Crystals that contain magnesium with a prescribed volume per atom

Calculations with PBE in VASP 6.6.1, one candidate at a time, are to find which of 9 crystals that contain magnesium has a volume per atom of 18.1 Å³ within 0.3 Å³. Each candidate's mean atomic mass, known beforehand, is given below.

<table>
<tr><th>candidate</th><th>mean atomic mass (u)</th></tr>
<tr><td>MgH2 (P-1)</td><td>9</td></tr>
<tr><td>Mg5ZrN2 (F-43m)</td><td>30</td></tr>
<tr><td>Mg5NiTe6 (P-3m1)</td><td>79</td></tr>
<tr><td>Mg3O (P4/mmm)</td><td>22</td></tr>
<tr><td>Mg3Se (Immm)</td><td>38</td></tr>
<tr><td>PrMgH (P4/mmm)</td><td>55</td></tr>
<tr><td>Mg2ZnS3 (P4/mmm)</td><td>35</td></tr>
<tr><td>Mg3B2 (I4/mmm)</td><td>19</td></tr>
<tr><td>MgO (P4_132)</td><td>20</td></tr>
</table>

Among crystals that contain magnesium, a higher mean atomic mass has mostly come with a larger volume per atom in earlier results, which guides the selection. Starting with MgO, the result is 19.6 Å³. Since the result lies above the target, the next candidate should have a lower mean atomic mass. The choice is MgH2 (9 u), giving 13.7 Å³. The last two results, joined by a straight line, point to a mean atomic mass of about 17 u. Of the remaining crystals, Mg3B2, with 19 u, is closest and gives 18.1 Å³. This is the crystal in question, and no further candidates need be examined.